**A target mean nearest-neighbour distance among crystals of space group Pmmn**

The aim is to find, among 10 crystals of space group Pmmn, one with a mean nearest-neighbour distance of 2.434 Å, to within 0.020 Å. The mean nearest-neighbour distance is calculated with r2SCAN+rVV10 in VASP 6.6.1, one candidate at a time.

The candidates are listed below with their mean atomic mass, which is already known.

| candidate | mean atomic mass (u) |
|---|---|
| TiBrO | 48 |
| NiSi | 43 |
| RuB2 | 41 |
| TaNbN2 | 75 |
| AgRu | 104 |
| TaMoS4 | 68 |
| TiBrN | 47 |
| AlClO | 26 |
| ScInN2 | 47 |
| CrClO | 34 |

The choice is guided by earlier results for crystals of space group Pmmn: where the mean atomic mass is higher, the mean nearest-neighbour distance is mostly larger too.

Candidate one is ScInN2: 2.254 Å.

As the value is below the target, TaMoS4 is chosen next for its higher mean atomic mass of 68 u. It yields 2.425 Å.

The search ends with this crystal, which meets the target after two runs.